**Finding the biaxial strain in the (100) plane at which Zr2TiMoN4 (P2/m) has the wanted volume per atom**

We want to find the biaxial strain in the (100) plane at which the volume per atom of Zr2TiMoN4 (P2/m) comes to 10.91 Å³, to within 0.04 Å³, using PBEsol calculations in VASP. The calculations can be done at -1.5, 0, +1.5 and +3 % and at no other settings.

Our first calculation was done at 0 %. It gives 10.66 Å³. Our current value was too low. Physics helps here: stretching a crystal usually gives it more volume. That fixes the side of the next setting, +3 %, and the run there gave 11.01 Å³.

A linear estimate from the two most recent runs gives about +2.1 %. The nearest available setting is +1.5 %, which yields 10.83 Å³. Settings +1.5 % and +3 % sit next to each other and their results enclose the target of 10.91 Å³. Neither is close enough to count. The nearer one is +1.5 %, which gave 10.83 Å³. Drawing a straight line between the two results, the target would be met at roughly +2.2 %.

Here is the full list of runs described in this section, in the order in which they were carried out.

```
strain (%)  volume per atom (Å³)
0                          10.66
3                          11.01
1.5                        10.83
```